# Screening of crystals that contain aluminium for a given band gap

This section searches 8 crystals that contain aluminium for a band gap of 2.190 eV ± 0.040 eV. Calculations use HLE16 in VASP 6.6.1, one candidate at a time. The calculations use structures previously relaxed with HSE06. Each candidate is listed with its known mean atomic mass.

```
candidate,structure,mean atomic mass (u)
LaAlAu2O4,C2/m,77.98
AlGa2As2P,Imm2,57.87
Li2LaAlO4,C2/m,30.47
LaAlCu2O4,C2/m,44.62
LaAlAg2O4,C2/m,55.70
Al3Ga3Sb2As3P,Cm,65.78
AlGaAsP,Pmm2,50.65
AlInAs2,P3m1,72.91
```

The choice of the next candidate follows a trend seen in earlier results for crystals that contain aluminium: a higher mean atomic mass mostly comes with a smaller band gap.

AlGa2As2P is calculated first. Result: 1.612 eV. The result falls short of the target. The next choice, Li2LaAlO4, has a lower mean atomic mass of 30.47 u and gives 2.205 eV. This crystal is the one that was looked for.